## What pressure gives Tc (hcp) the lattice parameter c we are after

The aim was a lattice parameter c of 4.3695 Å for Tc (hcp), within 0.0040 Å, by adjusting the pressure. All runs were PBE calculations in SIESTA. The set-up only allows runs at 0, 5, 10 and 20 GPa, so I can't check any intermediate values.

At 0 GPa, the starting point, the result was 4.4089 Å.

So far the value had come out too high. As pressure usually shortens the lattice parameters, the sensible next step was 5 GPa, and that run gave 4.3887 Å.

Going by a straight line through the two most recent runs, the target should lie near 9.8 GPa. I used the nearest available setting, 10 GPa, which gave 4.3698 Å.

That falls within the tolerance, so no further runs were needed.